At which pressure does the band gap of ScAgSe2 (P-3m1) reach 0.64 eV, within 0.03 eV? Calculations with r2SCAN in the unnamed code answer this. The calculations can be done at -2, -1, 0, 0.3, 0.7, 1.5, 3, 5, 7.5 and 10 GPa only.

First, a run at 0 GPa. It gives 0.98 eV. This lies above the target. To learn which way to go, a second run follows at 0.7 GPa. It yields 0.95 eV. The last two runs suggest, on a straight line, about 7.93 GPa. So the next run is at 7.5 GPa, the nearest setting. It gives 0.66 eV. The value falls within the tolerance. The search took three runs in all.